Calculations with PBEsol in GPAW 26.7.0 were run one candidate at a time to find which of 10 crystals that contain molybdenum gives a formation energy of -0.358 eV/atom within 0.050 eV/atom.

The table below gives the known mean atomic mass for every candidate.

```
candidate          mean atomic mass (u)
TiCu2Mo (P4mm)                       68
FeCo2Mo3B3 (Amm2)                    55
V3MoN4 (P-6m2)                       38
Rh3Mo2 (P-3m1)                      100
NbMo3N4 (P2/m)                       55
HfMo (WC type)                      137
Ti3Al2MoN2 (P3m1)                    40
MnFeMo4B4 (P4/m)                     54
Ti4Ta2NbMoC8 (Pm)                    52
HfTiWMoSi4 (Pmm2)                    77
```

Among crystals that contain molybdenum, earlier data showed mean atomic mass and formation energy mostly rising together: a higher mean atomic mass usually meant a higher formation energy. Candidates were picked accordingly.

A first calculation for V3MoN4 returned -1.155 eV/atom.

Too low. The next candidate, Rh3Mo2, had a higher mean atomic mass (100 u) and gave 0.099 eV/atom.

Drawing a straight line through the last two points gave a mean atomic mass of about 77 u. HfTiWMoSi4, with 77 u, was nearest among those left and yielded -0.369 eV/atom.

The calculation for HfTiWMoSi4 gave -0.369 eV/atom, which met the target of -0.358 eV/atom. In total, three runs were needed.